We used UPET 0.3.1 with PET-OMat-S to work out which strain along [100] under uniaxial stress gave ZrHfTaNbO8 (Cmm2) a density of 7.263 g/cm³, allowing 0.008 g/cm³ either way. Only the settings 0, +1, +2 and +3 % are admissible for the calculations.

The first run, at 0 %, gave 7.362 g/cm³. At this point the value was too high. We knew that stretching a crystal usually lowers its density, so we moved to +1 %, which gave 7.310 g/cm³.

Going by a straight line through the two latest results, the target sat at roughly +1.9 %. The closest setting on offer was +2 %, which came out at 7.258 g/cm³. So we had hit the target within the tolerance and stopped.